To find which of 12 crystals that contain gallium came to a formation energy of −1.579 eV/atom, within 0.100 eV/atom, candidates were calculated singly in CP2K 2026.2 with PBE+D3.

Below, each candidate is listed with its volume per atom, taken from earlier calculations.

| candidate | volume per atom (Å³) |
|---|---|
| GaAlAs2 (P4/mmm) | 18.80 |
| GaTe (P6_3/mmc) | 31.20 |
| LiGaS2 (P-3m1) | 16.31 |
| Lu2GaInO6 (R3) | 12.66 |
| Ga2InBiO6 (R-3) | 12.41 |
| GaInS2 (P-3m1) | 24.39 |
| Al2Ga3Sb3As2 (R3m) | 26.99 |
| GaIn2Sb3 (C222_1) | 33.71 |
| AlGaBi2 (P3m1) | 32.95 |
| Al2GaInSb2AsP (Cm) | 26.98 |
| Lu2AlGaO6 (C2/m) | 11.17 |
| Ga6AsP5 (P3m1) | 21.08 |

In earlier results for crystals that contain gallium, those with a larger volume per atom tended to have a higher formation energy. Candidates were chosen with this in mind.

The search began with GaTe, which gave −0.369 eV/atom.

The result was too high, so a crystal with a smaller volume per atom was taken next: Ga6AsP5, whose volume per atom is 21.08 Å³. It gave −0.462 eV/atom.

Too high. The search moved to a smaller volume per atom and chose Ga2InBiO6, at 12.41 Å³, which gave −1.557 eV/atom.

The crystal therefore met the requirement, and the search stopped here.